Calculations with PBE in the unnamed code are used to identify which of 12 crystals of space group R-3m that contain palladium reaches a volume per atom of 15.16 Å³, within 0.30 Å³, by taking the candidates one at a time. Below, the candidates are listed together with their mean atomic mass, which is already known.

| candidate | mean atomic mass (u) |
|---|---|
| Pd3Pb2As | 134.76 |
| PdPt | 150.75 |
| AlPd3Pb2 | 126.77 |
| Fe4Pd3 | 77.52 |
| CoPdO2 | 49.34 |
| MnPd | 80.68 |
| Li2Pd3SO8 | 35.23 |
| Cu3Pd3Sn2 | 93.41 |
| HfZn2AuPd4 | 116.49 |
| In2Pd3Ge | 103.59 |
| AgAuPdBi | 155.06 |
| GaPd3Pb2 | 133.90 |

In earlier results for crystals of space group R-3m that contain palladium, a higher mean atomic mass has mostly been accompanied by a larger volume per atom. We use this trend to decide which of the candidates to examine.

For the first candidate, Fe4Pd3, the volume per atom is found to be 13.79 Å³.

Since the value lies below the target, we turn to a crystal with a higher mean atomic mass, namely Cu3Pd3Sn2 with 93.41 u, and obtain 15.53 Å³.

Drawing a straight line through the two latest results, we expect the target near a mean atomic mass of 90.03 u. The closest remaining candidate is MnPd (80.68 u), which yields 15.24 Å³.

This is within the tolerance around the target of 15.16 Å³, so the crystal sought has been found.